The aim here is to find which of 10 crystals that contain silicon has a minimum direct gap of 6.24 eV within 0.30 eV, calculating the minimum direct gap with HSE06 in VASP 6.6.1 for one candidate at a time. The crystal structures used here had been relaxed beforehand with PBEsol. The following table gives the known mean atomic mass of each candidate.

```
candidate,mean atomic mass (u)
SiGe9 (Imm2),68.18
TiSi3O8 (C222),21.68
TiSi2C3 (P3m1),23.34
Si7GeSn4 (Pm),62.01
ZrHf2SiO8 (Pm),50.36
Si5Sn3 (Cmm2),62.07
Y2Si2O7 (C2/m),31.45
ZrHfSiGeO8 (I-4),41.54
SiO2 (Pna2_1),20.03
SiO2 (P4_32_12),20.03
```

Earlier results for crystals that contain silicon show that those with a higher mean atomic mass mostly have a smaller minimum direct gap, and this guided the choice of candidates.

Starting with Y2Si2O7, the calculation yields 6.66 eV.

The value is too high, which points to a crystal with a higher mean atomic mass, and ZrHfSiGeO8, whose mean atomic mass is 41.54 u, yields 6.36 eV.

This is the crystal that was sought, and the search ends here.